The question is which biaxial strain in the (0001) plane brings the mean nearest-neighbour distance of Ga5In2As7 (R3m) to 2.5132 Å within 0.0010 Å. I calculate this with PBE in VASP 6.6.1. The available settings are -1, 0, +1 and +2 %, and I have no runs between them.

I start at 0 %, which gives 2.5110 Å. Because stretching a crystal usually moves its atoms apart and the current value is too low, the next setting to try is +2 %. It gives 2.5221 Å. The target lies between the results at 0 % and +2 %, so I try +1 %, which lies between them. It gives 2.5167 Å. None of the available settings gives a result within the tolerance. The target of 2.5132 Å sits between the values for 0 % and +1 %, which are neighbours. Of the two, 0 % is closer, at 2.5110 Å. Drawing a straight line between them, I estimate the target at about +0.4 %.

All runs mentioned so far are summarized below, in the order they were done.

<table>
<tr><th>strain (%)</th><th>mean nearest-neighbour distance (Å)</th></tr>
<tr><td>0</td><td>2.5110</td></tr>
<tr><td>2</td><td>2.5221</td></tr>
<tr><td>1</td><td>2.5167</td></tr>
</table>